The aim here is to find the biaxial strain in the (001) plane at which Zr3Hf3O2 (C2) attains a mean nearest-neighbour distance of 2.2433 Å, to within 0.0020 Å. The answer comes from calculations with PBEsol, run in VASP 6.6.1. Within this study, a crystal can be computed at -2, -1, 0, +1 and +2 % only.

A first calculation at 0 % yields 2.2287 Å. It is well established that stretching a crystal usually moves its atoms apart. As the current result was too low, the setting +1 % was the sensible next choice, and it returned 2.2365 Å.

On a linear estimate from the last two runs, the target lies near +1.9 %. The nearest setting on offer is +2 %, with a result of 2.2446 Å. This satisfies the requirement. The setting +2 % gives 2.2446 Å, close enough to 2.2433 Å, after three runs.